Calculations with PBEsol in VASP are used to establish the pressure that gives CaCN2 (R-3m) a minimum direct gap of 4.216 eV, to within 0.010 eV. Runs are limited to the following settings: 0, 2, 4, 6 and 8 GPa.

Starting at 0 GPa, the calculation yields 4.268 eV. The first run was made at an extreme of the available settings, and the value obtained was too high. Only the settings on one side therefore remain, and 4 GPa is taken next. It gives 4.171 eV. The last two runs, joined by a straight line, put the target at roughly 2.1 GPa. The run is made at 2 GPa, the nearest available setting, and gives 4.222 eV. Agreement with the target within the tolerance is reached, and the search is closed, three runs having been made.